We search 10 crystals that contain barium for one with a band gap of 6.11 eV, within 0.10 eV. One candidate at a time is calculated with PBE in CP2K.

Below, the candidates are listed together with their mean atomic mass, which is known beforehand.

| candidate | structure | mean atomic mass (u) |
|---|---|---|
| BaLiGaF6 | P-31c | 36.4 |
| Ba2VSnO6 | P4/mmm | 54.0 |
| BaHf3O6 | R3m | 76.9 |
| BaCaZrHfO6 | Pmmm | 54.3 |
| BaTiO3 | Amm2 | 46.6 |
| BaCu2O2 | I4_1/amd | 59.3 |
| BaZrFe4P4 | C2/m | 57.6 |
| BaHfFe2Si2 | P4mm | 80.6 |
| Ba2HgB2O6 | R-3m | 53.9 |
| Ba2TiPbO6 | P4/mmm | 62.6 |

Among crystals that contain barium, a higher mean atomic mass mostly goes with a smaller band gap, as earlier results show. We use this to choose among the candidates.

The first calculation is for BaHf3O6 and gives 0.00 eV. Too low. Following the rule of thumb, we pick BaLiGaF6, with a lower mean atomic mass of 36.4 u. The result is 6.13 eV. This crystal meets the target of 6.11 eV within the tolerance. The search ends here, after two runs.